Our task is to find the pressure that brings the mean nearest-neighbour distance of ZnCdO2 (P3m1) to 2.0023 Å, within 0.0050 Å. Each trial is a calculation with PBEsol, run in Quantum ESPRESSO. The available settings are limited to 0, 5, 10 and 20 GPa. Other settings cannot be computed.

At 20 GPa, the starting point, the value comes out as 1.9314 Å. Here the result is too low. Since pressure usually brings the atoms closer together, we can tell where to look rather than guess. The next run uses 10 GPa, and it yields 1.9706 Å.

Drawing a straight line through the last two results, we expect the target near 1.9 GPa. We run at 0 GPa, the closest setting available, and obtain 2.0155 Å. A straight line through the last two runs reaches the target at about 2.9 GPa. The nearest available setting is 5 GPa, which gives 1.9915 Å. The settings 0 GPa and 5 GPa are neighbours, and the target of 2.0023 Å lies between their results. Neither result is within the tolerance, though. The closest is 5 GPa, with 1.9915 Å. A straight line between the two results reaches the target at about 2.7 GPa.